## Screening crystals of space group R3m that contain oxygen by band gap

We search 10 crystals of space group R3m that contain oxygen for a band gap of 3.83 eV within 0.10 eV, computing one candidate at a time with PBE0@PBE in GPAW. A separate PBE relaxation fixed the crystal structures before this step.

The mean atomic mass is known for all candidates and appears in the following table.

```
candidate   mean atomic mass (u)
ZrAlAg2BO6                  40.1
AlAsO3                      30.0
KNbO3                       36.0
HfSnPb2O6                   80.8
RbClO3                      33.8
NaCNO                       16.3
BaSnO2                      72.0
NaLaSeO                     64.2
KTaO3                       53.6
K2TaNbO6                    44.8
```

Among crystals of space group R3m that contain oxygen, those with a higher mean atomic mass mostly have a smaller band gap in earlier results, and this guides our choice. You start with ZrAlAg2BO6, which gives 3.29 eV. That is too low, so the next candidate has a lower mean atomic mass: AlAsO3, with 30.0 u. It gives 6.24 eV. From a linear estimate, the target sits at a mean atomic mass of about 38.3 u. KNbO3, with 36.0 u, is the nearest candidate left and gives 4.96 eV. After three runs, the search stops. The results and the search rule put the mean atomic mass of the wanted crystal between 36.0 u and 40.1 u. No untried candidate falls in this window, so the search returns no crystal. Of all results, ZrAlAg2BO6 comes closest, with 3.29 eV.